Target: bulk modulus equal to 151 GPa within 7 GPa, among 12 crystals of space group F-43m that contain tin. Method PBEsol, code unnamed, one candidate per run. Known volumes per atom from earlier calculations, per candidate:

| candidate | volume per atom (Å³) |
|---|---|
| Fe2NiSn | 13.019 |
| Mg4SiSnO8 | 10.429 |
| Cu4PdSn | 13.444 |
| SiSn6O8 | 18.159 |
| CsRbSnCl6 | 29.806 |
| Fe2RuSn | 13.845 |
| Fe2PtSn | 14.568 |
| CsRbSnI6 | 42.299 |
| InCu4Sn | 14.817 |
| Zn4SiSnO8 | 10.625 |
| SnTeS | 27.945 |
| LiCdAuSn | 18.756 |

Previous results for crystals of space group F-43m that contain tin say that a larger volume per atom mostly means a lower bulk modulus, at least within this group. The search relies on that.

1. The first run, for SnTeS, gives 35 GPa.
2. Too low. Moving to a smaller volume per atom, I ran Fe2NiSn (volume per atom 13.019 Å³) and got 171 GPa.
3. From a straight-line estimate the target should lie at a volume per atom of about 15.214 Å³. Next is InCu4Sn (14.817 Å³), giving 114 GPa.
4. Since the value is too low, a smaller volume per atom is needed. Cu4PdSn, with 13.444 Å³, gives 146 GPa.

This crystal meets the target within the tolerance. Total: four runs.